Which of 14 crystals that contain platinum has a Fermi velocity of 3.781 ×10⁵ m/s, within 0.200 ×10⁵ m/s? We answer this by calculating the Fermi velocity of one candidate after another with vdW-DF-C09 in SIESTA. Earlier calculations give the volume per atom for every candidate, as listed in the following table.

| candidate | volume per atom (Å³) |
|---|---|
| ZnNiPt2 (P4/mmm) | 13.44 |
| PtTe2 (CdI2 type) | 25.01 |
| CoPt (CsCl type) | 13.26 |
| InPt3 (Cu3Au type) | 16.10 |
| Al2Pt (P4/mmm) | 17.83 |
| CaHfPt2 (Amm2) | 19.38 |
| PtRh2Mo (Pmm2) | 14.34 |
| PtRu (P4/mmm) | 14.24 |
| CoPt (P4/mmm) | 12.99 |
| PtIr (R-3m) | 14.64 |
| Pt2Si (I4/mmm) | 15.59 |
| NiPt (R-3m) | 13.12 |
| PtSi2 (fluorite) | 16.39 |
| Ni2Pt (Immm) | 12.18 |

The choice of candidates follows a trend from earlier results for crystals that contain platinum: a larger volume per atom mostly comes with a higher Fermi velocity.

1. The first candidate is PtTe2, with a calculated Fermi velocity of 5.830 ×10⁵ m/s.
2. This is above the target, so a crystal with a smaller volume per atom is next: CaHfPt2, with 19.38 Å³. It gives 4.549 ×10⁵ m/s.
3. From the last two results, a linear estimate suggests a volume per atom of about 16.00 Å³. Among the remaining crystals, InPt3 (16.10 Å³) is closest, and its value is 3.911 ×10⁵ m/s.

The search is thus complete after three runs, with this crystal as the result.